## Tuning the band gap of SiC (P6_3mc) by biaxial strain in the (11-20) plane

The aim is to find the biaxial strain in the (11-20) plane at which SiC (P6_3mc) has a band gap of 1.807 eV to within 0.020 eV. Each run is a PBEsol calculation in the unnamed plane-wave code. No settings other than 0, +1, +2 and +3 % can be run.

The first run, at 0 %, gives 1.914 eV. Too high a value from the first run, made at the outermost setting, leaves one side to search. Running +2 % next yields 1.696 eV. The last two runs, joined by a straight line, point to about +1.0 %. At +1 %, the nearest setting available, the result is 1.801 eV. With the result this close to 1.807 eV, within the tolerance, no further runs are needed. The search took three runs.

Below is a list of all runs, from first to last.

```
strain (%)  band gap (eV)
0                   1.914
2                   1.696
1                   1.801
```